**Tuning the volume per atom of Se (P2_1/c) by biaxial strain in the (001) plane**

The question is which biaxial strain in the (001) plane brings the volume per atom of Se (P2_1/c) to 30.26 Å³, with a tolerance of 0.03 Å³. It is answered with r2SCAN+D3(BJ) calculations in VASP 6.6.1. No runs can be made at settings other than -1.5, -1, -0.5 and 0 %.

The first run, at 0 %, gives 30.47 Å³. The last result is too high. Given that stretching a crystal usually gives it more volume, the search moves to -0.5 %. This setting yields 30.26 Å³. This meets the target: at -0.5 %, the result is 30.26 Å³, after two runs in total.